Searching barium-doped crystals for a given change in volume per atom

The question addressed here is which of 12 barium-doped crystals reaches a change in volume per atom of 1.182 %, allowing a deviation of 0.200 %. Candidates were calculated singly with PBEsol in VASP.

For each candidate, the distance to the site's neighbours has already been calculated. These values are collected below.

```
candidate  crystal structure                      defect  mean distance to neighbours (Å)
KZnF3       cubic perovskite  Ba-doped, cell of 40 atoms                             2.81
K4CdAs2                 R-3m  Ba-doped, cell of 28 atoms                             3.73
LaB6                   Pm-3m  Ba-doped, cell of 56 atoms                             3.06
CsRbSb2O6              Fm-3m  Ba-doped, cell of 40 atoms                             2.83
KMgP                  P4/nmm  Ba-doped, cell of 24 atoms                             3.54
KCl                rock salt  Ba-doped, cell of 32 atoms                             3.05
K2TaNbO6               Fm-3m  Ba-doped, cell of 40 atoms                             2.81
Rb2Pt3S4                Fmmm  Ba-doped, cell of 36 atoms                             3.74
CsF                rock salt  Ba-doped, cell of 32 atoms                             2.60
CsRbPtI6               F-43m  Ba-doped, cell of 36 atoms                             3.81
K2ZrO3                  Pnma  Ba-doped, cell of 24 atoms                             2.72
SrAg2Ge2              I4/mmm  Ba-doped, cell of 25 atoms                             3.44
```

Among barium-doped crystals, a larger distance to the site's neighbours has in earlier results mostly gone together with a smaller change in volume per atom, and the search makes use of this. The first candidate is Ba-doped K4CdAs2, whose change in volume per atom comes out as -0.408 %. The value lies below the target. Ba-doped SrAg2Ge2, whose distance to the site's neighbours is smaller at 3.44 Å, is therefore calculated next and gives 1.237 %. Since the value is within the tolerance, this crystal is identified as the one sought, and no further candidates need to be examined.